Choosing the biaxial strain in the (10-10) plane at which Cu7Ag (P-6m2) attains a required volume per atom

We want the biaxial strain in the (10-10) plane at which Cu7Ag (P-6m2) has a volume per atom of 12.97 Å³, within 0.02 Å³. To find it, runs are made with MACE-MPA-0 in MACE. The choice of settings is limited to -1.5, -0.75, 0, +0.75 and +1.5 %, and no further values can be calculated.

At −0.75 %, the starting point, the result is 12.76 Å³. The current value is too low. It is known that stretching a crystal usually gives it more volume, so the appropriate next step is +0.75 %, for which the value is 12.96 Å³. The value lies inside the tolerance, so the search finishes with two runs.